The question is which of these 9 crystals of space group P-42m has a maximum atomic spin moment of 1.4 μB, within 0.1 μB. The maximum atomic spin moment is calculated with PBE in VASP 6.6.1, one candidate at a time.

Here is the volume per atom of each candidate, taken from earlier calculations:

| candidate | volume per atom (Å³) |
|---|---|
| Hf2TiVO8 | 10.52 |
| Ga2CoTe4 | 30.29 |
| Li7MnAs4 | 19.00 |
| MgCoCu2 | 13.20 |
| Mg7MnAs4 | 23.17 |
| Ga2FeTe4 | 31.08 |
| Li2MgCo | 15.38 |
| MnCd2Ge | 19.30 |
| Li8MgMn3Ir4 | 13.70 |

The choice follows a trend seen in earlier results for crystals of space group P-42m: those with a larger volume per atom mostly have a larger maximum atomic spin moment as well.

For Li7MnAs4, the first candidate, the result is 2.4 μB. The last result lies above the target. Going to a smaller volume per atom, the choice is Hf2TiVO8 with 10.52 Å³, giving 0.9 μB. A linear estimate from the last two points places the target near a volume per atom of 13.35 Å³. The nearest candidate left is MgCoCu2 (13.20 Å³), which gives 1.3 μB. That is within the tolerance, so this crystal is the one being looked for.